Finding the biaxial strain in the (0001) plane at which WSe2 (P6_3/mmc) reaches a target density

We want a density of 9.297 g/cm³ for WSe2 (P6_3/mmc), within 0.020 g/cm³. The setting to change is the biaxial strain in the (0001) plane. All runs are LDA calculations in GPAW. We can only run the calculation at 0, +1, +2 and +3 %. No other settings are available.

Our first calculation is at 0 %. It yields 9.718 g/cm³. From physics we know that stretching a crystal usually lowers its density. The current value is too high, so we move to +1 %. The result is 9.571 g/cm³. Fit a straight line to the last two points. It predicts the target at about +2.9 %. So we try +3 %, which gives 9.286 g/cm³. This meets the target. The search is over after three runs.